The target is a formation energy of -0.7448 eV/atom, with a tolerance of 0.0800 eV/atom, among 13 crystals that contain indium. Each candidate is calculated separately with WC in GPAW 26.7.0. The table lists the mean nearest-neighbour distance for each candidate, as obtained in earlier calculations.

| candidate | structure | mean nearest-neighbour distance (Å) |
|---|---|---|
| ZrInN2 | P4/mmm | 2.30 |
| Zr2TiIn | P4/mmm | 3.01 |
| LiIn2AgS4 | I-4 | 2.45 |
| In3SbAs2 | P3m1 | 2.66 |
| In2CdSiAs4 | I-42m | 2.47 |
| ScInN2 | P3m1 | 2.11 |
| ScGaIn2O6 | R3 | 2.05 |
| InBi | zinc blende | 2.90 |
| AlInSbAs | R3m | 2.55 |
| In3Sb2P | I-4m2 | 2.70 |
| YGa2InO6 | R3 | 2.05 |
| ScGa2InO6 | P-3m1 | 2.00 |
| Y3InN4 | Pmmm | 2.39 |

For crystals that contain indium, earlier results link a larger mean nearest-neighbour distance to a higher formation energy in most cases. This is used to pick the next candidate. Starting with In3SbAs2, the calculated formation energy is -0.1421 eV/atom. That is too high, so the next pick has a smaller mean nearest-neighbour distance: LiIn2AgS4, with 2.45 Å. It gives -0.6935 eV/atom. With this result inside the tolerance, the search is complete after two runs.